The biaxial strain in the (0001) plane that brings Ga2O3 (R-3c) to the wanted band gap

At what biaxial strain in the (0001) plane does Ga2O3 (R-3c) reach a band gap of 2.308 eV, to within 0.030 eV? I run LDA calculations in FLEUR to answer that. The geometries are those relaxed with PBEsol, a separate step with another method. The available runs cover -2, -1, 0, +1 and +2 %, with nothing in between.

Starting at -1 %, I get a value of 2.809 eV. The value lies above the target. To find the direction, I add a run at 0 %, which gives 2.662 eV.

A straight line through the last two runs reaches the target at about +2.4 %. The nearest setting available is +2 %, and it gives 2.301 eV. This meets the target 2.308 eV within the tolerance, so no further runs are needed.